Calculations with MACE-MPA-0 in MACE were made, one candidate at a time, to find which of 14 crystals that contain barium reached a mean nearest-neighbour distance of 2.98 Å, within 0.03 Å. The table below gives the mean atomic mass of every candidate, which was known beforehand.

| candidate | mean atomic mass (u) |
|---|---|
| Ba2MgMoO6 (Fm-3m) | 49.09 |
| Ba2LuNbO6 (Fm-3m) | 63.85 |
| BaCaIrO4 (I4mm) | 61.95 |
| BaCa3Zn2N4 (Amm2) | 44.44 |
| BaSr2Sn4PbO12 (I4/mmm) | 59.33 |
| Ba2LaNbO6 (Amm2) | 60.25 |
| BaLa3As3S (P-6m2) | 101.36 |
| BaCu3O4 (Cmmm) | 49.00 |
| Ba3FeN3 (P6_3/m) | 72.84 |
| BaPdF4 (I4/mcm) | 53.29 |
| Ba2SO (Pmma) | 80.68 |
| Ba3GaO5 (I4/mcm) | 62.41 |
| BaCaCu2Se4 (P4/mmm) | 77.55 |
| BaAl2SnO6 (R32) | 40.60 |

In selecting candidates, I relied on the trend found earlier for crystals that contain barium: those with a higher mean atomic mass mostly showed a larger mean nearest-neighbour distance.

1. The search began with BaCaCu2Se4, which gave 2.66 Å.
2. To bring the value up, the search moved to a higher mean atomic mass: BaLa3As3S, with 101.36 u, gave 2.96 Å.

This was the crystal that had been sought, and the search ended there.